Here the target is a density of 6.99 g/cm³ for TaNbO5 (P2/m), within 0.01 g/cm³, and the quantity we vary is the biaxial strain in the (010) plane. Calculations are done with PET-OMAD-S+D3(BJ) in UPET. Keep in mind that calculations are available only at -1.5, -1, -0.5 and 0 %, so the answer has to be one of these settings.

The first run, at 0 %, gives 6.94 g/cm³. So far the result is too low. Recall that stretching a crystal usually lowers its density. Following that, we try -1 % next and obtain 7.05 g/cm³. A straight line through the last two runs reaches the target at about -0.45 %. The nearest available setting is -0.5 %, which gives 6.99 g/cm³. That is within the tolerance, which ends the search after three runs.